We searched for the pressure at which the minimum direct gap of Te2C (Pa-3) equals 0.96 eV to within 0.04 eV. All runs used r2SCAN-L as implemented in VASP. The crystal structures had been relaxed beforehand with a different method, r2SCAN+D3(BJ). Runs can be performed at 0, 1.5, 3 and 6 GPa, and at no other setting.

The starting point was 1.5 GPa, which gave 1.17 eV. Since one run alone gives no direction and the value was too high, a second run followed at 0 GPa. It yielded 1.48 eV.

Drawing a straight line through the last two results gives about 2.5 GPa for the target. The closest setting available, 3 GPa, gave 0.96 eV. This lies within the tolerance of the target value. No further runs are needed.